# Share of Hf replaced by Ti needed for a target band gap of ZrHf3O8 (I-42m)

This search varies the share of Hf replaced by Ti for ZrHf3O8 (I-42m). The target band gap is 4.96 eV, within 0.10 eV. Each run is a calculation with r2SCAN in the unnamed plane-wave code. Only the settings 0, 33.3, 66.7 and 100 % can be computed.

The search starts at 33.3 %. The result is 3.89 eV.

Below the target. One point gives no direction. Second run at 66.7 %: 3.66 eV.

The value moved away from the target. So the next run goes the other way, to 0 %. It gives 5.03 eV.

The result is close enough to the target. No further run is needed.

The table gives every run in sequence.

| share replaced (%) | band gap (eV) |
|---|---|
| 33.3 | 3.89 |
| 66.7 | 3.66 |
| 0 | 5.03 |